**Finding the strain along [1-100] under uniaxial stress that gives GaAlN2 (P3m1) a chosen minimum direct gap**

Our task is to find the strain along [1-100] under uniaxial stress that brings the minimum direct gap of GaAlN2 (P3m1) to 2.693 eV, within 0.005 eV. Each trial is a calculation with WC, run in PySCF 2.15.1. Before these calculations, each structure had been relaxed with PBEsol. Runs can only be made at 0, +0.5, +1 and +1.5 %.

Our first run is at 0 %. It yields 2.793 eV. The first setting tried was the outermost one available. The value it produced was too high. Only one direction is left open. The next run uses +1 % and returns 2.728 eV. The last two runs define a straight line. It meets the target at about +1.54 %, so we take the nearest setting, +1.5 %. The result is 2.694 eV. That is close enough to 2.693 eV, and we can stop here.